Searching among crystals that contain phosphorus for a target bulk modulus

I searched 11 crystals that contain phosphorus for one with a bulk modulus of 81.42 GPa, allowing 3.00 GPa either way. The bulk modulus of each candidate came from a separate PBE+D3(BJ) calculation in VASP 6.6.1. From earlier calculations, the mean nearest-neighbour distance of each candidate is already known:

```
candidate    structure  mean nearest-neighbour distance (Å)
NaCdP           P6_3mc                                2.633
CuAsPCl           P3m1                                2.461
AlP               R-3m                                2.297
AlPN2            P-6m2                                1.814
Zn2PI             P3m1                                2.407
In2AsP           P-4m2                                2.584
Al3As2P          I-4m2                                2.413
InP        zinc blende                                2.552
GaBP2              R3m                                2.066
ZrPI              P3m1                                2.694
ZrPCl             P3m1                                2.575
```

Among crystals that contain phosphorus, a larger mean nearest-neighbour distance has mostly gone with a lower bulk modulus in earlier results. I used that to guide the choice.

The first candidate is Al3As2P, and its bulk modulus comes out at 78.19 GPa. This is less than the target, which points toward a smaller mean nearest-neighbour distance. Zn2PI, with 2.407 Å, gives 34.91 GPa. The rule of thumb did not hold for Zn2PI, whose value moved away from the target. The mean nearest-neighbour distance is only part of the picture, and the search goes on. Since the value falls short, the next candidate is GaBP2, whose mean nearest-neighbour distance of 2.066 Å is smaller. The result is 108.94 GPa. From a linear estimate based on the last two results, a mean nearest-neighbour distance of about 2.193 Å is needed. Among the remaining crystals AlP, at 2.297 Å, is nearest to that. It gives 79.70 GPa. That is close enough to 81.42 GPa, so the search stops with this crystal.